The strain along [001] under uniaxial stress at which Cu5Pt (Cmmm) reaches a chosen volume per atom

We look for the strain along [001] under uniaxial stress that brings the volume per atom of Cu5Pt (Cmmm) to 11.968 Å³, allowing a deviation of 0.004 Å³. The runs are PET-OMAD-S calculations carried out in UPET. Calculations are available only at -2, -1, 0, +1 and +2 %, so the answer has to be chosen from among these settings.

A first calculation at 0 % yields 12.001 Å³.

We know that stretching a crystal usually gives it more volume. With the value so far too high, this tells us to continue with -1 %, and that run yields 11.983 Å³.

On a straight line through the last two points, the target lies at about -1.8 %. The closest setting we can use is -2 %, and there the result is 11.967 Å³.

This meets the target of 11.968 Å³ within the tolerance, which ends the search.

In order of execution, the runs just described are summarised below.

| strain (%) | volume per atom (Å³) |
|---|---|
| 0 | 12.001 |
| -1 | 11.983 |
| -2 | 11.967 |